Calculations with PBE+D3(BJ) in Quantum ESPRESSO were run to find the biaxial strain in the (0001) plane that brings the strain normal to the plane of MgZnTe2 (P3m1) to -1.2 %, within 0.1 %. Calculations can only be run at -1.6, -0.8, +0.8 and +1.6 %.

A first run at +0.8 % results in -0.6 %.

So far the value is too high. Since a crystal that is stretched in a plane usually gets thinner across it, the next setting lies on the side that corrects this, and +1.6 % gives -1.1 %. That is close enough to -1.2 %, so the search stops after two runs.